**Which of the crystals that contain tin has the wanted maximum atomic spin moment**

We are looking for a crystal among 10 crystals that contain tin whose maximum atomic spin moment is 1.8 μB, give or take 0.2 μB. Each candidate is calculated separately with PBE+U in VASP 6.6.1.

The table below lists the volume per atom of each candidate, taken from earlier calculations.

```
candidate	structure	volume per atom (Å³)
La3V5SnO14	C2	14.13
GdPtSn3	Pm-3m	23.94
SrEu2Cd8Sn3	Pnnm	27.32
Eu2Pd2Sn	P4/mbm	25.07
CrSnO3	P2_1/m	11.61
NaMn2SnF9	C2/c	13.99
Gd3Al5SnO14	P321	12.30
VCoSnO4	Imma	12.51
CoSnO3	R-3	11.79
Ni3SnO6	R3	10.53
```

Earlier results for crystals that contain tin show that those with a larger volume per atom mostly have a larger maximum atomic spin moment. We use this to guide the choice. The search begins with CrSnO3. Its maximum atomic spin moment is 3.0 μB. That is too high, so we move to a crystal with a smaller volume per atom: Ni3SnO6, at 10.53 Å³. It gives 1.7 μB. Ni3SnO6, with 1.7 μB, meets the target of 1.8 μB. That took two runs.